# Nb2AlC (P6_3/mmc): pressure required for a target lattice parameter a

At which pressure does the lattice parameter a of Nb2AlC (P6_3/mmc) come to 3.0815 Å, within 0.0020 Å? This is determined with PBE in VASP. Computations were restricted to 0, 2, 4 and 6 GPa.

The calculation at 4 GPa comes first and gives 3.0932 Å. 6 GPa is chosen next because the value is too high and pressure usually shortens the lattice parameters. It gives 3.0825 Å. At 6 GPa, the result of 3.0825 Å meets the target. The search took two runs.